Calculations with PET-MAD-S 1.6 in UPET are run on 15 crystals that contain tantalum, one after the other, until one has a Young's modulus of 51.99 GPa within 9.00 GPa. Earlier calculations give the volume per atom for each candidate. These values are listed below.

| candidate | volume per atom (Å³) |
|---|---|
| TaNbMo2 (Heusler) | 16.806 |
| Ta2S5 (Pbam) | 26.634 |
| TaNbTl6Se8 (P-43m) | 31.657 |
| HfTaMo4 (Cmmm) | 16.868 |
| Ta2GeSnC2 (P3m1) | 17.052 |
| TaNb3Ru4 (Cmmm) | 15.850 |
| TaNbC (P3m1) | 13.952 |
| Ta3AgPtW3 (Pmmm) | 16.575 |
| Hf3TaSi3Ge (Pm) | 16.666 |
| TaNbS8 (P422) | 18.815 |
| Ta5VC6 (C2/m) | 10.781 |
| TaVSi2 (Pmmm) | 14.234 |
| HfTiTaVSi8 (Cm) | 14.418 |
| TaW2Mo3 (P4/mmm) | 16.172 |
| Ti2TaWN2 (P4mm) | 12.240 |

Among crystals that contain tantalum, earlier results link a larger volume per atom to a lower Young's modulus in most cases. We use this to choose.

The search begins with Hf3TaSi3Ge. The calculated Young's modulus is 217.00 GPa. The result exceeds the target. We move to Ta2S5, with a larger volume per atom of 26.634 Å³, and get 32.22 GPa. This is too low. A crystal with a smaller volume per atom is next: TaNbS8, with 18.815 Å³. It gives 131.08 GPa. Result: none found. The search rule and the data collected place the volume per atom of the wanted crystal between 18.815 Å³ and 26.634 Å³. Every candidate not yet tried lies outside this range. The closest value was Ta2S5's, at 32.22 GPa.